The task was to find, by calculation with PBE in CP2K, the share of Li replaced by Na at which LiGe2N3 (Cmc2_1) has a density of 4.650 g/cm³ within 0.005 g/cm³. I should say that runs are possible at 0, 25, 50 and 100 % and at nothing in between.

The first run was at 50 %, with a result of 4.622 g/cm³.

That is too low, and from one run alone it isn't clear which way to go, so the second run was at 100 %. It gave 4.599 g/cm³.

The result moved away from the target, so I went to the other side, to 25 %, which gave 4.647 g/cm³.

This result is close enough to 4.650 g/cm³, so no further runs are needed. The search took three runs in total.